The aim is to find the biaxial strain in the (001) plane at which Li2CN2 (I4/mmm) has a strain normal to the plane of 0.61 % to within 0.06 %, using optB88-vdW in CP2K 2026.2. Only -1, -0.5, +0.5 and +1 % can be used as settings for the runs.

The first run, at +0.5 %, gives -0.31 %. Because a crystal that is stretched in a plane usually gets thinner across it, a result that is too low calls for a move towards -0.5 %. That run gives 0.31 %. The last two points, joined by a straight line, meet the target at about -0.98 %. We used -1 %, the nearest setting, which gives 0.61 %. That falls within the tolerance, which ends the search after three runs.